## Search over biaxial strain in the (100) plane for a chosen volume per atom of Ni3Pt5 (Cmm2)

At which biaxial strain in the (100) plane does the volume per atom of Ni3Pt5 (Cmm2) reach 13.99 Å³, within 0.02 Å³? I answer this with MACE-MPA-0 calculations in MACE. Only the following settings can be used for a run: -1, 0, +1 and +2 %.

I start at 0 %, which gives 14.14 Å³. At this point the result was too high. It is known that stretching a crystal usually gives it more volume, so the next run used -1 % and gave 14.00 Å³. The value is within the tolerance, which completes the search in two runs.